The question is at which biaxial strain in the (001) plane the Fermi velocity of CdAg2 (I4/mmm) reaches 13.29 ×10⁵ m/s, within 0.04 ×10⁵ m/s. It is answered by WC calculations in FLEUR. Prior to these calculations, the structures were relaxed with PBEsol. Runs can be performed at the following settings only: -1.5, -0.75, 0 and +0.75 %.

The search is started at 0 %, where 13.58 ×10⁵ m/s results.
The value is too high. Since the direction is not yet known, −1.5 % is tried next, and 13.20 ×10⁵ m/s is obtained.
The results at −1.5 % and 0 % lie on either side of the target. A run at −0.75 %, in between, gives 13.41 ×10⁵ m/s.
No available setting gives a result within the tolerance. The target of 13.29 ×10⁵ m/s lies between the results for the neighbouring settings −1.5 % and −0.75 %, but neither result is close enough. The closest is −1.5 %, with 13.20 ×10⁵ m/s. A straight line between the two results reaches 13.29 ×10⁵ m/s at about −1.18 %.